Finding the biaxial strain in the (001) plane that gives BaTiO3 (P4mm) the wanted maximum zone-centre phonon frequency without LO shift

Goal: the biaxial strain in the (001) plane that brings the maximum zone-centre phonon frequency without LO shift of BaTiO3 (P4mm) to 604.78 cm⁻¹, within 6.00 cm⁻¹. Each run is a calculation with PBE in Quantum ESPRESSO 7.5. The calculations can be set up at -3.6, -2.4, -1.2 and 0 %, and at no other settings.

The run at 0 % comes out at 573.82 cm⁻¹. The value from the first run, taken at an end of the range, was too low. The settings left to try all lie on the same side of it. Of these, -1.2 % is next, with a result of 605.69 cm⁻¹. This meets the target of 604.78 cm⁻¹ within the tolerance, which ends the search. To reach exactly 604.78 cm⁻¹, the interpolation between runs suggests about -1.17 %.